Which biaxial strain in the (11-20) plane gives ZnCd7S8 (P3m1) the wanted mean nearest-neighbour distance

The task for ZnCd7S8 (P3m1) is to find the biaxial strain in the (11-20) plane that brings its mean nearest-neighbour distance to 2.475 Å, within 0.001 Å, using LDA calculations in CP2K. Available settings for the runs: -0.8, 0, +0.8 and +1.6 %, and no others.

A first run is made at +1.6 % and gives 2.481 Å.

Result too high at this point. It is known that stretching a crystal usually moves its atoms apart. Following that, +0.8 % was tried and gave 2.475 Å. Close enough to 2.475 Å. Done after two runs.